Among 11 crystals of three elements, one with an effective electron mass of 0.179 mₑ, within 0.020 mₑ, is wanted. The calculations are done with GLLB-SC in GPAW, candidate by candidate. The structures used here come from an earlier relaxation with PBEsol, not with the method of the present calculations. For each candidate we already have the minimum direct gap from previous calculations:

```
candidate     structure  minimum direct gap (eV)
Zr3Si3N8           R-3m                     3.14
NaSbTe2            R-3m                     1.72
ZnSn2F6            Immm                     5.45
HfPdSn     half-Heusler                     1.37
InAgO2         P6_3/mmc                     2.08
GaBP2              P3m1                     1.43
Si2SnC3          Cmc2_1                     4.08
Pb3Te2S          I4/mmm                     0.72
Cs2TeCl6          Fm-3m                     4.30
Hf2SiN4              Cc                     4.29
Al3BAs4            Amm2                     0.83
```

Among crystals of three elements, earlier results suggest that the effective electron mass is mostly larger when the minimum direct gap is larger. The search makes use of this trend.

We begin with Cs2TeCl6. Its effective electron mass comes out as 0.745 mₑ.

The value lies above the target. We therefore choose a crystal with a smaller minimum direct gap, namely GaBP2 (1.43 eV), which gives 0.316 mₑ.

Too high. The next choice is Pb3Te2S, with a smaller minimum direct gap of 0.72 eV, and it yields 0.191 mₑ.

Pb3Te2S meets the target with 0.191 mₑ, after three runs.